For HfTi2NbSi4 (Pmmm), the pressure giving a volume per atom of 14.47 Å³ within 0.04 Å³ is located with PBEsol calculations in VASP. Runs exist for 0, 2.5, 5 and 7.5 GPa and for no other setting.

The first run, at 0 GPa, gives 15.21 Å³.

Because pressure lowers the volume per atom, a value that is too high calls for 5 GPa. This gives 14.70 Å³.

A linear estimate from the last two runs puts the target at about 7.3 GPa. The nearest setting available is 7.5 GPa, which gives 14.48 Å³.

This meets the target within tolerance, which ends the search.